We look for a crystal among 16 crystals with the zinc-blende structure with a lattice parameter a of 4.530 Å, to within 0.090 Å. Each run covers one candidate, with rev-vdW-DF2 in VASP. The mean atomic mass of each candidate is already known:

<table>
<tr><th>candidate</th><th>mean atomic mass (u)</th></tr>
<tr><td>ZnTe</td><td>96.5</td></tr>
<tr><td>CO</td><td>14.0</td></tr>
<tr><td>FeSe</td><td>67.4</td></tr>
<tr><td>BeSe</td><td>44.0</td></tr>
<tr><td>CuSe</td><td>71.3</td></tr>
<tr><td>PbS</td><td>119.6</td></tr>
<tr><td>AlSb</td><td>74.4</td></tr>
<tr><td>BP</td><td>20.9</td></tr>
<tr><td>MgTe</td><td>76.0</td></tr>
<tr><td>ZnS</td><td>48.7</td></tr>
<tr><td>GeSe</td><td>75.8</td></tr>
<tr><td>BN</td><td>12.4</td></tr>
<tr><td>CdSe</td><td>95.7</td></tr>
<tr><td>HgTe</td><td>164.1</td></tr>
<tr><td>AlAs</td><td>51.0</td></tr>
<tr><td>BeS</td><td>20.5</td></tr>
</table>

For crystals with the zinc-blende structure, earlier results link a higher mean atomic mass mostly to a larger lattice parameter a. The next candidate is chosen accordingly. The first calculation, for FeSe, gives 5.249 Å. Above target. The next candidate, BeSe, has a lower mean atomic mass of 44.0 u and gives 5.164 Å. Since the value is too high, we pick CO, whose mean atomic mass is lower at 14.0 u. The result is 4.346 Å. Below target. The next candidate, BP, has a higher mean atomic mass of 20.9 u and gives 4.539 Å. That matches the target of 4.530 Å, so this crystal is the one sought. The search ends after four runs.